Dependence of the lattice parameter c of Cd3Te2Se (Imm2) on the pressure

Calculations with PET-MAD-S 1.6, performed in UPET 0.3.1, are used to find the pressure at which Cd3Te2Se (Imm2) has a lattice parameter c of 6.3744 Å, allowing a deviation of 0.0200 Å. Calculations are available only at the settings 0, 2, 4 and 8 GPa.

Starting at 0 GPa, the calculation produces 6.4131 Å. The value so far is too high. Since pressure usually shortens the lattice parameters, the next run used 4 GPa, which gave 6.2378 Å.

With the target between the values found at 0 GPa and 4 GPa, the next setting is 2 GPa, between these two. The result is 6.3181 Å. Between the neighbouring settings 0 GPa and 2 GPa, the result passes the target of 6.3744 Å, but neither setting gives a value within the tolerance. The closest result, 6.4131 Å, belongs to 0 GPa. A linear estimate between the two puts the target at about 0.8 GPa.

For reference, the runs described above are given below in the order in which they were made.

| pressure (GPa) | c (Å) |
|---|---|
| 0 | 6.4131 |
| 4 | 6.2378 |
| 2 | 6.3181 |